### Screening crystals of space group I422 for a target maximum zone-centre phonon frequency without LO shift

I ask which of 9 crystals of space group I422 has a maximum zone-centre phonon frequency without LO shift of 166 cm⁻¹, within 7 cm⁻¹, and calculate the maximum zone-centre phonon frequency without LO shift for one candidate at a time with PET-OMat-S in UPET 0.3.1. The volume per atom of each candidate is known from earlier calculations and is listed below.

```
candidate  volume per atom (Å³)
Ga4CuIr                   15.94
Al4CuRu                   15.69
CuPt4Ir                   15.57
Ni4BC                      8.71
MnFeGe4                   14.68
Al4CuRh                   15.39
Pd4BC                     12.02
In4NiCu                   19.31
In4CuAg                   21.91
```

For crystals of space group I422, earlier results show that a lower maximum zone-centre phonon frequency without LO shift mostly comes with a larger volume per atom. This guides my choice among the candidates.

1. For In4NiCu, the first candidate, the result is 177 cm⁻¹.
2. The value exceeds the target. Next comes In4CuAg, with a larger volume per atom of 21.91 Å³, and it gives 162 cm⁻¹.

The search is complete after two runs, since this is the crystal sought.